The goal is to find the strain along [111] under uniaxial stress that brings the mean nearest-neighbour distance of Zr3Sn (Fm-3m) to 3.012 Å, with a tolerance of 0.001 Å. Each run is a PBEsol calculation in VASP 6.6.1. Keep in mind that runs exist for 0, +1.5, +3 and +4.5 % only.

At 0 %, the first calculation gives 3.028 Å. With +3 %, the next run gives 3.012 Å. This is the only direction left, because the first run used the last setting at one end of the range and its value was too high. The result is within the tolerance, and the search is finished after two runs.